I wanted to find the biaxial strain in the (001) plane at which Ba2SrTi3O9 (P4mm) has a minimum direct gap of 2.409 eV (tolerance 0.008 eV), so I ran SIESTA with revPBE at several settings. Runs are possible only at -2.4, -1.6, -0.8 and 0 %.

At -1.6 %, the first result was 2.539 eV.

The value was above the target. Since a single run doesn't show the direction, I made a second one at -2.4 %, which gave 2.577 eV.

This made things worse, so I went the other way, to -0.8 %, and found 2.477 eV.

A linear estimate from the two latest runs gives about +0.29 %. The nearest available setting is 0 %, and there the result was 2.411 eV.

That falls within the tolerance, so I did not need further runs. It took four runs in all.